This search runs through 12 films that contain phosphorus one by one. It stops at an ionisation energy of 5.07 eV, within 0.04 eV. All calculations use PBE in VASP. Earlier calculations give the mean nearest-neighbour distance of each candidate:

| candidate | crystal structure | film | mean nearest-neighbour distance (Å) |
|---|---|---|---|
| InP(10-10) | wurtzite | 14.5 Å | 2.5465 |
| AlInSbP(11-20) | P3m1 | 8.6 Å | 2.4827 |
| K2Pb2SbP(11-20) | P3m1 | 8.9 Å | 2.9792 |
| BP(11-20) | wurtzite | 8.0 Å | 1.9131 |
| In3AsP2(100) | I-4m2 | 6.4 Å | 2.5877 |
| Al3Ga2As2P3(11-20) | R3m | 5.9 Å | 2.3907 |
| In3Sb2P(100) | I-4m2 | 9.1 Å | 2.7165 |
| GaBPN(11-20) | R3m | 9.6 Å | 1.7327 |
| Ga3In2P5(100) | Imm2 | 6.0 Å | 2.4030 |
| InBP2(11-20) | P3m1 | 7.3 Å | 2.0992 |
| Al5As2P3(11-20) | R3m | 4.0 Å | 2.3324 |
| Al3Ga3Sb3As2P(10-10) | P31m | 12.5 Å | 2.4926 |

Among films that contain phosphorus, a larger mean nearest-neighbour distance mostly goes with a lower ionisation energy. Earlier results show this. The choice of candidate follows it.

1. The search starts with Ga3In2P5(100). The result is 5.36 eV.
2. The result exceeds the target. So the search moves to a larger mean nearest-neighbour distance, picking In3AsP2(100) (2.5877 Å). The result is 5.07 eV.

This crystal fits the requirement. No further candidates are needed.